# Reaching a wanted lattice parameter a in Si3Sn3P8 (P-6) by adjusting the pressure

The question for Si3Sn3P8 (P-6) is this: at which pressure does its lattice parameter a come to 10.0737 Å, within 0.0060 Å? Calculations with PBEsol in VASP will tell us. The calculations, however, can be carried out only at 0, 0.5, 1, 1.5 and 2 GPa, so any answer has to come from among these settings.

Starting at 1 GPa, we obtain 10.0911 Å.

We know that pressure usually shortens the lattice parameters. With the current value too high, this points us toward 1.5 GPa, and the run there gives 10.0602 Å.

The search ends without a setting that hits the target. The results for the neighbouring settings 1 GPa and 1.5 GPa bracket 10.0737 Å, but neither lies within the tolerance. Interpolating linearly between them, the target would be reached at about 1.28 GPa, while the closest actual result is that of 1.5 GPa, 10.0602 Å.